### Elastic constant C44 across crystals of space group P3m1: search for a target value

Goal: an elastic constant C44 of 59 GPa (tolerance 3 GPa) among 12 crystals of space group P3m1. Method: PET-MAD-S 1.6 in UPET, one candidate per run. The volume per atom of each candidate is known from earlier calculations and is listed below.

| candidate | volume per atom (Å³) |
|---|---|
| Cd3HgTe2S2 | 30.15 |
| InAlN2 | 12.87 |
| Al2Ga4As3N3 | 16.29 |
| Cd2PI | 31.88 |
| B4Sb2AsP | 15.36 |
| Hg6TeSe2S3 | 28.80 |
| AlIn2Sb2P | 29.79 |
| LaAlInN3 | 12.84 |
| ZrHfW2C2 | 14.05 |
| Si4GeC | 17.13 |
| ZrWMo4N6 | 10.37 |
| CdSiSb2 | 31.10 |

I guide the choice by a trend seen in earlier results for crystals of space group P3m1: those with a larger volume per atom mostly have a lower elastic constant C44.

Starting candidate: ZrWMo4N6, result 235 GPa.

To bring the value down, I picked CdSiSb2, with a larger volume per atom (31.10 Å³), and got 15 GPa.

Linear estimate: volume per atom of about 26.95 Å³. Nearest remaining candidate: Hg6TeSe2S3, 28.80 Å³. Result: 11 GPa.

Against the rule of thumb, Hg6TeSe2S3 moved away from the target. Since the volume per atom does not decide everything, I carried on. Since the value falls short of the target, I took Si4GeC, whose volume per atom is smaller at 17.13 Å³. The result was 59 GPa.

With this result inside the tolerance, I have found the crystal, after four runs.